A wanted mean nearest-neighbour distance and where to find it among crystals that contain scandium

Among 17 crystals that contain scandium, we look for one whose mean nearest-neighbour distance equals 2.54 Å to within 0.04 Å. The mean nearest-neighbour distance is calculated with PBE in GPAW, one candidate after another. The mean atomic mass of each candidate is known beforehand and is listed below.

```
candidate              structure  mean atomic mass (u)
ScFeBi2O6                     R3                 61.48
ScFeTe3         cubic perovskite                 96.72
Sc3AlN                     Pm-3m                 35.17
Y4MgScFe2                   R-3m                 67.07
Sc2SeO2                   I4/mmm                 40.18
ScAl2N3                     P3m1                 23.49
Rb2ScInF6                  Fm-3m                 44.47
Y2ScAlN4                  I4/mmm                 38.22
NaScAg2As2                 P-62m                 72.26
ScVSbP                    P6_3mc                 62.16
ScNbPb2O6                   Amm2                 64.83
Sc2Ta2Al3GaSi4                C2                 59.57
ScInS3                  P6_3/mmc                 51.19
ScTe                   NiAs type                 86.28
ScBN2                        R3m                 20.95
ScPb2BiO6                   Imm2                 76.43
ScTaV4                     F-43m                 71.61
```

Among crystals that contain scandium, a higher mean atomic mass has mostly gone together with a larger mean nearest-neighbour distance in earlier results. We use this trend to decide which candidate to try next.

The search opens with Y2ScAlN4, whose calculated mean nearest-neighbour distance is 2.28 Å.

Since the value is too low, the search turns to a higher mean atomic mass, choosing ScInS3 (51.19 u). It gives 2.55 Å.

This crystal thus meets the target of 2.54 Å within the tolerance, and the search is complete after two runs.